This search looks for the biaxial strain in the (100) plane at which the density of Zr2TiPtSi4 (Pm) comes to 6.77 g/cm³, within 0.01 g/cm³, using PBE in VASP. The available runs cover -1, 0, +1 and +2 % and no other settings.

The search begins at 0 %, with a result of 6.85 g/cm³. Because stretching a crystal usually lowers its density, a result that is too high points to +1 % as the next setting. That run gives 6.77 g/cm³. The result matches the target of 6.77 g/cm³ within the tolerance, and the search stops after two runs.